The target is a volume per atom of 21.93 Å³ for SiGe7 (P3m1), with a tolerance of 0.04 Å³. Runs with Tersoff in LAMMPS 22 Jul 2025 are made at different values of the strain along [0001] under uniaxial stress until it is met. The accessible settings are limited to -4.5, -3, -1.5 and 0 %.

The search begins at 0 %, which yields 22.28 Å³. The value so far is too high. It is known that stretching a crystal usually gives it more volume. The next run therefore uses −3 %, which gives 21.84 Å³.

With the target between the values at −3 % and 0 %, the search moves to −1.5 %. This run gives 22.06 Å³. Between −3 % and −1.5 % there is no further setting to try. The target of 21.93 Å³ lies between their results, yet both miss the tolerance. The nearer result, 21.84 Å³, belongs to −3 %. A linear estimate puts the crossing at about −2.4 %.